## Finding the biaxial strain in the (0001) plane at which CdCl2 (R-3m) reaches a target minimum direct gap

For CdCl2 (R-3m), the biaxial strain in the (0001) plane is sought at which the minimum direct gap comes to 3.010 eV, with a tolerance of 0.040 eV. Each run is an LDA calculation in Elk. The geometries had been optimized with PBE+D3(BJ) prior to the calculations reported here. Calculations are available only at 0, +1.5, +3 and +4.5 %.

Beginning at 0 %, the calculation returns 3.294 eV. A value that is too high at the extreme setting of the range leaves only one direction open. The search continued with +1.5 % and obtained 3.115 eV. A linear estimate from the last two runs places the target near +2.4 %. The closest setting that can be used is +3 %, and it yields 2.937 eV. The neighbouring settings +1.5 % and +3 % give results on either side of 3.010 eV, both outside the tolerance. No setting in the search satisfies it. The best available is +3 %, with 2.937 eV, while a linear estimate puts the target at about +2.4 %.

Every run mentioned above appears in the following table, ordered as the runs were carried out.

| strain (%) | minimum direct gap (eV) |
|---|---|
| 0 | 3.294 |
| 1.5 | 3.115 |
| 3 | 2.937 |